The question is which of 12 crystals that contain palladium has a mean nearest-neighbour distance of 2.668 Å, to within 0.020 Å. We answer it with PET-MAD-S 1.6 calculations in UPET, one candidate at a time.

We list the known mean atomic mass of all candidates below.

| candidate | structure | mean atomic mass (u) |
|---|---|---|
| PdPtSn8 | C222 | 125.12 |
| GaPd | CsCl type | 88.07 |
| K4PdPt | R-3m | 76.32 |
| Pd3Sn | Cu3Au type | 109.49 |
| InAuPdPt | Pmm2 | 153.32 |
| Rb2PdCl4 | P4/mmm | 59.88 |
| LiAgPdH2 | Cmcm | 44.65 |
| Pd2Pt2Si3Ge | Pm | 94.99 |
| PdBi | P2_1/c | 157.70 |
| La2Pd2Bi | P4/mbm | 139.93 |
| Pd2Pb | P6_3/mmc | 140.01 |
| PdMoS4 | Imma | 55.10 |

The choice follows a trend from earlier results for crystals that contain palladium: those with a higher mean atomic mass mostly show a larger mean nearest-neighbour distance. Starting with Pd2Pb, we find a mean nearest-neighbour distance of 2.857 Å. Being above the target, this points to a crystal with a lower mean atomic mass, and PdPtSn8, at 125.12 u, yields 2.802 Å. The last two results place the target at a mean atomic mass of about 88.84 u on a straight line. Nearest among the remaining crystals is GaPd (88.07 u), which gave 2.659 Å. This crystal therefore matches the target of 2.668 Å, and the search stops after three runs.